### HfO2 (Pnma): adjusting the biaxial strain in the (010) plane to reach a set band gap

Problem: at which biaxial strain in the (010) plane does the band gap of HfO2 (Pnma) reach 3.85 eV, within 0.04 eV? We answer this with SCAN calculations in VASP. Before these calculations, all structures were relaxed with a different method, PBE. Calculations are available only at the following settings: -2, -1, 0, +1 and +2 %.

Starting at +2 %, the calculation yields 3.53 eV. Here the first result is too low, and it came from an extreme setting. That leaves settings on one side only. Taking 0 % next, we obtain 3.85 eV. This is within the tolerance, so the search ends.